The target is an elastic constant C11 of 58 GPa, within 9 GPa, among 11 crystals of three elements. Each candidate is calculated in turn with GAM, using VASP.

Below, the volume per atom of each candidate is given as found in earlier calculations.

```
candidate  structure  volume per atom (Å³)
Mg4Se3S        P-43m                 26.27
Al2NiAg      Heusler                 14.33
SrCa2S3        P-3m1                 25.17
Al2NiRh      Heusler                 12.93
SrCa2Se3       P-3m1                 29.15
AgPN2          I-42d                 11.49
SrRhAs      P6_3/mmc                 24.24
SrCa2Te3       P-3m1                 36.16
SrB2C2        I4/mcm                 11.96
NbAl3Ni2      P4/mmm                 13.50
TaAl3Ni2      P4/mmm                 13.47
```

In earlier results for crystals of three elements, crystals whose volume per atom is larger mostly had a lower elastic constant C11. The search follows this rule within the family.

For Al2NiRh, the first candidate, the calculation gives 199 GPa. Too high a value calls for a larger volume per atom. The candidate SrRhAs, with 24.24 Å³, is calculated next and gives 121 GPa. Joining the two latest results by a straight line points to a volume per atom of roughly 33.38 Å³. SrCa2Te3, with 36.16 Å³, is nearest among those left and yields 57 GPa. The search ends here, since this crystal meets the target of 58 GPa.